One candidate at a time, the band gap of 10 crystals of space group I-42d that contain nitrogen is calculated with LDA in GPAW until one comes to 1.37 eV within 0.08 eV. Structures come from an earlier relaxation with PBEsol. Listed below is the mean atomic mass of each candidate, known beforehand.

```
candidate  mean atomic mass (u)
CaCN2                     20.03
MgCN2                     16.08
CaGeN2                    35.18
LiPN2                     16.48
MgGeN2                    31.24
InAlN2                    42.45
ZnGeN2                    41.51
ZnCN2                     26.35
CuPN2                     30.63
CdCN2                     38.11
```

Earlier results for crystals of space group I-42d that contain nitrogen show that those with a higher mean atomic mass mostly have a smaller band gap, which guides the choice.

Starting with CaGeN2, the calculated band gap is 2.82 eV. Above target. Next is InAlN2, whose mean atomic mass is higher, at 42.45 u. It returns 1.41 eV. The search ends with this crystal, which meets the target after two runs.